In this search, the setting that changes is the biaxial strain in the (0001) plane, and the goal is a density of 8.336 g/cm³ for HgS (P3_221), within 0.020 g/cm³. All runs use PBE+D3(BJ) in VASP 6.6.1. Only the following settings can be computed: -3, -2, -1 and 0 %.

We begin at 0 %, which gives 8.112 g/cm³. It is known that stretching a crystal usually lowers its density. Because the result obtained so far is too low, the next run uses -2 %, and it yields 8.330 g/cm³. This result is within the tolerance, which brings the search to an end.